Objective: identify which of 9 chlorine-doped crystals has a substitution energy of 1.0 eV, within 0.2 eV. The substitution energy is calculated for one candidate at a time with r2SCAN in the unnamed code. Values of distance to the site's neighbours for all candidates are available from earlier calculations and are given in the table.

```json
[
  {"candidate": "Ta3NbS8", "crystal structure": "–", "defect": "Cl-doped, sheet, cell of 36 atoms", "mean distance to neighbours (Å)": 2.60},
  {"candidate": "TaNO", "crystal structure": "P2_1/c", "defect": "Cl-doped, cell of 24 atoms", "mean distance to neighbours (Å)": 2.36},
  {"candidate": "BP", "crystal structure": "wurtzite", "defect": "Cl-doped, cell of 72 atoms", "mean distance to neighbours (Å)": 2.26},
  {"candidate": "WC", "crystal structure": "Immm", "defect": "Cl-doped, −1.5% biaxial strain in the (110) plane, cell of 32 atoms", "mean distance to neighbours (Å)": 2.49},
  {"candidate": "Ba2LaRuO6", "crystal structure": "R-3", "defect": "Cl-doped, cell of 30 atoms", "mean distance to neighbours (Å)": 2.42},
  {"candidate": "La2SeS", "crystal structure": "P4/mmm", "defect": "Cl-doped, cell of 32 atoms", "mean distance to neighbours (Å)": 3.12},
  {"candidate": "Sc2SeO2", "crystal structure": "I4/mmm", "defect": "Cl-doped, cell of 25 atoms", "mean distance to neighbours (Å)": 3.34},
  {"candidate": "CuPN2", "crystal structure": "I-42d", "defect": "Cl-doped, cell of 32 atoms", "mean distance to neighbours (Å)": 2.17},
  {"candidate": "InCuSe2", "crystal structure": "I-42d", "defect": "Cl-doped, cell of 32 atoms", "mean distance to neighbours (Å)": 2.82}
]
```

Earlier results for chlorine-doped crystals show that those with a larger distance to the site's neighbours mostly have a lower substitution energy. This guides the choice of candidates.

The first candidate is Cl-doped Sc2SeO2. Its substitution energy is −0.1 eV.

The value is too low. Cl-doped La2SeS, with its smaller distance to the site's neighbours of 3.12 Å, is calculated next and yields 1.1 eV.

This crystal is the one sought, and the search ends.